Finding the biaxial strain in the (001) plane that gives CdS (zinc blende) a chosen minimum direct gap

At what biaxial strain in the (001) plane does the minimum direct gap of CdS (zinc blende) come to 0.95 eV, within 0.01 eV? To answer this, we carried out PBE calculations with GPAW 26.7.0. Only the settings 0, +1.5, +3 and +4.5 % are accessible in these calculations.

We started at 0 %, which gives 1.03 eV. Because the first run was made at an extreme setting and its value came out too high, the search can move in one direction only. With +3 %, the result is 0.87 eV. A straight line through the last two runs reaches the target at about +1.5 %. The nearest available setting is +1.5 %, which gives 0.95 eV. With 0.95 eV at +1.5 %, the target is met, after three runs.